# Search over thickness of a film with (100) faces for a chosen work function of Y2Sc2InN5 (C2/m)

Goal: a work function of 3.328 eV for Y2Sc2InN5 (C2/m), within 0.002 eV, by adjusting the thickness of a film with (100) faces. All runs use r2SCAN in VASP. The geometries come from a prior relaxation carried out with PBEsol. Calculations can be run at 4.8, 9.5, 14.3 and 19.1 Å, but not at values in between or beyond these.

The first run, at 4.8 Å, gives 3.778 eV.

Because the first run, at the end of the range, gave a value that was too high, I could only move in one direction. I chose 14.3 Å and obtained 3.329 eV. The search is complete after two runs, as the result falls within the tolerance.